Calculations with HSE06+D3 in VASP were used to establish at which pressure the band gap of GaBN2 (P-6m2) comes to 2.194 eV, with a tolerance of 0.030 eV. Only the settings 0, 1, 2, 3 and 4 GPa can be used for the runs.

The first run, at 0 GPa, gave 2.767 eV. A value that was too high was obtained with the first run, which used an extreme setting. Settings on one side only are left to be tried. 2 GPa was run next and yielded 2.449 eV. A linear estimate from the last two results places the target near 3.6 GPa. The closest available setting is 4 GPa, which gave 2.210 eV. This is within the tolerance of the target, and the search was ended after three runs.